Biaxial strain in the (001) plane as a means of fixing the volume per atom of Na3SbSe4 (I-43m)

Target: a volume per atom of 26.62 Å³ ± 0.03 Å³ for Na3SbSe4 (I-43m). Parameter varied: biaxial strain in the (001) plane. Method: r2SCAN, GPAW. Only the settings 0, +0.5, +1 and +1.5 % are available for the calculations.

Starting at +1.5 %, the calculation yields 26.79 Å³. The current result is too high. It is known that stretching a crystal usually gives it more volume, so the search moves to +0.5 %, where the value is 26.45 Å³. Estimate (straight line through the last two runs): about +1.00 %. Next run at +1 %, nearest available. Result: 26.62 Å³. This meets the target of 26.62 Å³: at +1 % the result is 26.62 Å³, after three runs in all.

Each of the runs described is set out in the table that follows, in the order performed.

\begin{tabular}{lr}
\hline
strain (\%) & volume per atom (Å³) \\
\hline
1.5 & 26.79 \\
0.5 & 26.45 \\
1 & 26.62 \\
\hline
\end{tabular}